# Band gap of AlSb (zinc blende) as a function of biaxial strain in the (001) plane

At what biaxial strain in the (001) plane does AlSb (zinc blende) have a band gap of 0.712 eV, within 0.030 eV? Calculations with PBE+SOC in VASP answer this. The data cover the settings 0, +1.5, +3 and +4.5 % and no others.

A first calculation at 0 % returns 1.016 eV. Too high a value at the very first setting, which lies at one end of the range, leaves settings on one side only. Of these, +3 % is tried next and gives 0.694 eV.

The search is complete after two runs, since the result lies within the tolerance. For exactly 0.712 eV, interpolating between runs gives a setting of about +2.83 %.